Looking among crystals that contain magnesium for a given band gap

The target is a band gap of 3.777 eV, within 0.100 eV, and the candidates are 16 crystals that contain magnesium. Calculations with HSE06 in VASP are run for one of them at a time. Before these calculations, the structures had been relaxed with a different method, r2SCAN.

Each candidate's mean atomic mass is known in advance. Here they are.

```
candidate     structure  mean atomic mass (u)
Ca2Mg4Bi3Sb        P3m1                    93
Mg2GaIn3O8         R-3m                    42
BaMg2N2           P-3m1                    43
Mg2CdSeS2        Cmc2_1                    51
Mg3Hg2O5           Immm                    55
Mg2ZnCdSeS3          Cm                    50
MgCdHgSe3          P3m1                    96
MgGeSbAs     I2_12_12_1                    73
MgHg4Te5          I-4m2                   146
MgGaInO4            R3m                    39
MgCd2O3           P-3m1                    50
Y2MgO4           I4/mmm                    38
MgZn5S6            Pmm2                    45
MgZnO2             Cmmm                    30
MgZnCd3Te5          R3m                   106
MgCu2GeSe4        I-42m                    67
```

In earlier results for crystals that contain magnesium, the mean atomic mass and the band gap mostly move in opposite directions: a higher mean atomic mass tends to come with a smaller band gap. This informs which candidate we take.

The search begins with MgGeSbAs, whose band gap turns out to be 0.985 eV. That is too low, so we turn to a crystal with a lower mean atomic mass: MgZnO2, whose mean atomic mass is 30 u. It gives 3.764 eV. With this crystal the target of 3.777 eV is met, and the search ends after two runs.